Selecting a crystal by effective electron mass from crystals with the wurtzite structure

An effective electron mass of 0.516 mₑ, within 0.020 mₑ, is the target for a search among 14 crystals with the wurtzite structure. The calculations use PBEsol in GPAW, one candidate after another.

Earlier calculations give the band gap of each candidate:

```json
[
  {"candidate": "LiCl", "band gap (eV)": 5.8},
  {"candidate": "GaAs", "band gap (eV)": 0.4},
  {"candidate": "BAs", "band gap (eV)": 1.0},
  {"candidate": "ZnS", "band gap (eV)": 2.2},
  {"candidate": "ZnSe", "band gap (eV)": 1.3},
  {"candidate": "BeO", "band gap (eV)": 7.4},
  {"candidate": "CuH", "band gap (eV)": 0.6},
  {"candidate": "AgCl", "band gap (eV)": 1.0},
  {"candidate": "GeC", "band gap (eV)": 2.3},
  {"candidate": "AlN", "band gap (eV)": 4.1},
  {"candidate": "InP", "band gap (eV)": 0.6},
  {"candidate": "CdSe", "band gap (eV)": 0.5},
  {"candidate": "ZnO", "band gap (eV)": 0.7},
  {"candidate": "CuCl", "band gap (eV)": 0.6}
]
```

The search is guided by a trend seen in earlier results for crystals with the wurtzite structure: where the band gap is larger, the effective electron mass is mostly larger as well.

1. The first candidate is InP, with an effective electron mass of 0.055 mₑ.
2. The value is too low. With a larger band gap of 5.8 eV, LiCl is next and gives 0.512 mₑ.

The result lies within the tolerance, so this crystal is the one sought. The search took two runs.